**Reaching a chosen volume per atom in Rb (bcc) by adjusting the pressure**

Using VASP at the AM05 level, we search for the pressure that brings the volume per atom of Rb (bcc) to 55.89 Å³ within 2.00 Å³. We considered exclusively the values 0, 1.5, 3, 4.5 and 6 GPa.

A first calculation at 6 GPa returns 46.27 Å³.

Physical reasoning sets the next step: pressure lowers the volume per atom. As the value is too low, the search continues at 3 GPa and obtains 56.76 Å³. This lies within the tolerance of the target, so the search ends after two runs.